We now ask which of 11 crystals that contain manganese has a degree of spin polarisation near the Fermi level of 34.68 %, within 3.00 %. The degree of spin polarisation near the Fermi level is calculated with PBE in the unnamed plane-wave code, one candidate at a time. The crystal structures used here had been relaxed beforehand with PBEsol. Below, the candidates are listed with their mean atomic mass, which we know beforehand.

```
candidate           mean atomic mass (u)
MnFeNi6 (Fm-3m)                     57.9
MnGaFeAs (P2_1)                     63.9
Mn3Co2PtSb3 (P3m1)                  93.7
MnGaNi2 (Heusler)                   60.5
Mn7Co (Cmmm)                        55.4
Mn3Ni2PtSb3 (P3m1)                  93.6
Mn3Cu2PtSb3 (P3m1)                  94.7
MnCuTe2 (P4/mmm)                    93.4
Mn3Au2PtSb3 (P3m1)                 124.3
Mn3PtRu2Sb3 (P3m1)                 103.0
LaMnZn2 (P4/mmm)                    81.2
```

Earlier results for crystals that contain manganese show that those with a higher mean atomic mass mostly have a lower degree of spin polarisation near the Fermi level. We use this to guide the choice of candidates.

1. For Mn3Cu2PtSb3, the first crystal we calculate, the degree of spin polarisation near the Fermi level is 11.38 %.
2. Since the value is too low, the next candidate should have a lower mean atomic mass. We take LaMnZn2, with 81.2 u, which gives 13.19 %.
3. This is too low, so we turn to a crystal with a lower mean atomic mass: MnGaNi2, whose mean atomic mass is 60.5 u. It gives 33.10 %.

Since this falls within the tolerance, this crystal is the answer, found after three runs.